# Searching crystals of two elements for a given density

We seek, among 11 crystals of two elements, one with a density of 4.636 g/cm³ (tolerance 0.300 g/cm³). Candidates are calculated one by one with PBE in VASP 6.6.1.

For every candidate the mean atomic mass is known in advance:

<table>
<tr><th>candidate</th><th>structure</th><th>mean atomic mass (u)</th></tr>
<tr><td>Ba2C3</td><td>Pm-3m</td><td>62</td></tr>
<tr><td>OsGe3</td><td>Im-3m</td><td>102</td></tr>
<tr><td>Li3Tm</td><td>Cu3Au type</td><td>47</td></tr>
<tr><td>CsAl2</td><td>cubic Laves</td><td>62</td></tr>
<tr><td>TaAl4</td><td>Im-3m</td><td>58</td></tr>
<tr><td>SiSe4</td><td>Cmmm</td><td>69</td></tr>
<tr><td>Zr3Si</td><td>Cu3Au type</td><td>75</td></tr>
<tr><td>Li3Y</td><td>P6_3/mmc</td><td>27</td></tr>
<tr><td>LiPb</td><td>CsCl type</td><td>107</td></tr>
<tr><td>GeBr4</td><td>I-43m</td><td>78</td></tr>
<tr><td>ZnBi3</td><td>P6_3/mmc</td><td>173</td></tr>
</table>

We are guided by earlier results for crystals of two elements: where the mean atomic mass is higher, the density is mostly higher as well.

First, Zr3Si: 6.263 g/cm³.

Above target, so the next candidate has a lower mean atomic mass. This is TaAl4, at 58 u, giving 4.226 g/cm³.

The value is too low. Moving to a higher mean atomic mass, Ba2C3 (62 u) gives 4.442 g/cm³.

We have found the crystal matching 4.636 g/cm³, after three runs.